We ask at which pressure the minimum optical phonon frequency of BaAlGeH (P3m1) reaches 118 cm⁻¹, within 1 cm⁻¹, and answer with PBE+D3(BJ) calculations in VASP. Runs are available at 0, 2, 4 and 8 GPa and at no other setting.

We start at 0 GPa and obtain 111 cm⁻¹.

With the first run at an end setting already too low, the search continues in the one direction left open. It tries 2 GPa and obtains 118 cm⁻¹. This falls inside the tolerance, and no further run is needed.